The question is at which number of layers the ionisation energy of Tl2O (R-3m) reaches 4.972 eV, within 0.004 eV. Calculations with r2SCAN+rVV10 in VASP 6.6.1 are used to answer it. Structural relaxation was carried out separately, with r2SCAN+D3(BJ), before the present calculations. Only the settings 1, 2, 3 and 4 layers were available for the calculations.

A first calculation was made at 4 layers. It gave 4.921 eV. Since the first run already sat at the end of the range and fell short of the target, the only settings left to test are on the opposite side. Setting 2 layers was taken next and gave 4.970 eV. The result agrees with the target of 4.972 eV within the tolerance, so no further runs are needed. The search took two runs.